**Screening crystals of space group P4/mmm by longitudinal speed of sound**

The aim was to find which of 10 crystals of space group P4/mmm had a longitudinal speed of sound of 5.005 km/s, within 0.300 km/s. The longitudinal speed of sound was calculated for one candidate at a time with LDA in CP2K. The volume per atom of each candidate was known from earlier calculations and is listed below.

```
candidate   volume per atom (Å³)
ScAlN2                     9.679
GeSnTeSe                  25.722
Ca2TeSe                   27.533
Ti2CN                      9.340
MgHgTeSe                  24.132
ZnSnTeSe                  24.109
GeSnSe2                   23.448
Ge2TeSe                   23.322
CdSnTeSe                  26.080
SnPb3Te3Se                30.421
```

Among crystals of space group P4/mmm, a larger volume per atom had mostly gone with a lower longitudinal speed of sound in earlier results. The search used this as a guide, within crystals of space group P4/mmm only.

First, GeSnSe2 was calculated. Its longitudinal speed of sound came out as 4.409 km/s. Since the value fell short of the target, Ge2TeSe was chosen for its smaller volume per atom of 23.322 Å³. Its result was 4.556 km/s. The result lay below the target. The next candidate, ScAlN2, had a smaller volume per atom (9.679 Å³) and gave 10.675 km/s. After three runs, no crystal was found. The results and the search rule placed the volume per atom of the wanted crystal between 9.679 Å³ and 23.322 Å³, and none of the remaining candidates lay in that interval. The nearest value came from Ge2TeSe, with 4.556 km/s.